Calculations with RPBE in SIESTA were used to find the strain along [110] under uniaxial stress at which the transverse strain of MgAlHC (P4/mmm) came to 0.450 %, to within 0.040 %. Runs were available for -1.5, -0.75, +0.75 and +1.5 %, and only for these.

Starting at +1.5 %, the calculation returned -0.417 %. -0.75 % was run next and gave 0.226 %. It lay on the side indicated by physics, since a crystal that is stretched in one direction usually shrinks across it and the value so far had been too low. From the last two runs, a linear estimate placed the target near -1.53 %. Since -1.5 % was the closest available setting, it was used, giving 0.457 %. The result lay within the tolerance of the target, so no further runs were made.

The following table records every run in the order it was made.

| strain (%) | transverse strain (%) |
|---|---|
| 1.5 | -0.417 |
| -0.75 | 0.226 |
| -1.5 | 0.457 |